Picking a crystal by longitudinal speed of sound from among crystals of four elements

Which of these 10 crystals of four elements has a longitudinal speed of sound of 2.363 km/s? We accept anything within 0.100 km/s and check candidates one by one with PET-OMat-S calculations in UPET 0.3.1. From earlier calculations, we already know the volume per atom of each candidate:

```
candidate            volume per atom (Å³)
Y4MgScIr2 (R-3m)                   22.693
Cs3SbAsCl9 (P3m1)                  34.455
TiNb3Al2Ru6 (P-3m1)                15.062
Ni2PdIrSi4 (Pm)                    13.568
MnFePd9Pt (P3m1)                   15.047
Ca2GaAgSe4 (I-42m)                 30.706
Li4Mn4As3P (P4mm)                  14.578
TiTa3NbC5 (Imm2)                   11.088
Cd3Hg2SeS4 (R3m)                   27.210
Al3GaSb2As2 (Amm2)                 26.793
```

We can use a trend from earlier results: among crystals of four elements, when the volume per atom goes up, the longitudinal speed of sound mostly goes down. So when the longitudinal speed of sound should be lower, we pick a candidate whose volume per atom is larger.

We start with Al3GaSb2As2, and its longitudinal speed of sound comes out as 4.852 km/s. The result exceeds the target. The next choice, Cs3SbAsCl9, has a larger volume per atom of 34.455 Å³ and gives 2.317 km/s. This result is close enough to 2.363 km/s, which makes it the crystal we were after.